Finding the strain along [11-20] under uniaxial stress that gives SrZn2Sb2 (P-3m1) a chosen uniaxial stress

For SrZn2Sb2 (P-3m1), the question is at which strain along [11-20] under uniaxial stress the uniaxial stress reaches 2.069 GPa, within 0.200 GPa. Calculations with PBEsol in VASP 6.6.1 answer it one run at a time. Only the following settings can be computed: -3, -1.5, +1.5 and +3 %.

Starting at -1.5 %, the calculation returns -1.143 GPa. It is known that more stretching needs more tensile stress. Because the result obtained so far is too low, the next run uses +3 %, and it yields 2.024 GPa. This result is within the tolerance, which brings the search to an end.